### Finding the biaxial strain in the (0001) plane for a set mean nearest-neighbour distance in HfB2 (P6/mmm)

At which biaxial strain in the (0001) plane does the mean nearest-neighbour distance of HfB2 (P6/mmm) come to 2.0742 Å, within 0.0020 Å? Calculations with MACE-MPA-0 in MACE answer this. Runs are possible at 0, +0.8, +1.6 and +2.4 % only.

A first run at +2.4 % returns 2.0869 Å.
So far the result is too high, and stretching a crystal usually moves its atoms apart. The next run therefore uses +1.6 % and yields 2.0754 Å.
The value falls within the tolerance of the target, which ends the search.